# Searching among crystals of four elements for a prescribed Young's modulus

There are 16 crystals of four elements to choose from, and the aim is a Young's modulus of 337.1 GPa, within 9.0 GPa. Each candidate's Young's modulus is computed separately at the LDA level in SIESTA. From earlier work, the volume per atom is available for each of the candidates, and is collected in the following table.

\begin{tabular}{lrr}
\hline
candidate & structure & volume per atom (Å³) \\
\hline
Mg3CdTe3Se & Pmm2 & 31.258 \\
CdAg2GeTe4 & I-42m & 30.889 \\
GaCuSeS & Cc & 19.510 \\
BaSnSO6 & F-43m & 12.201 \\
Sr2CaMoO6 & Fm-3m & 13.462 \\
Mg2SiGeAs4 & I-4 & 23.823 \\
AlBAsN & R3m & 12.178 \\
Mg2Cd2TeSe3 & P3m1 & 28.450 \\
AlAgHg2Te4 & I-42m & 31.535 \\
YSc2GaN4 & P4/mmm & 11.508 \\
Ba2GaSbO6 & P4/mmm & 12.987 \\
SiPbBiSb & R3m & 30.190 \\
MgCdHgTe3 & P3m1 & 33.248 \\
LiAlPtSn & F-43m & 15.811 \\
AlCdS2F & P4/mmm & 15.693 \\
Al2CuAsSe2 & I-4m2 & 21.514 \\
\hline
\end{tabular}

The choice is guided by earlier results for crystals of four elements, in which the Young's modulus is mostly lower where the volume per atom is larger.

1. Starting with BaSnSO6, one obtains a Young's modulus of 241.3 GPa.
2. Being too low, the result points towards a smaller volume per atom. The choice falls on YSc2GaN4 (11.508 Å³), which gives 333.1 GPa.

This is the crystal that was sought, and the search ends after two runs.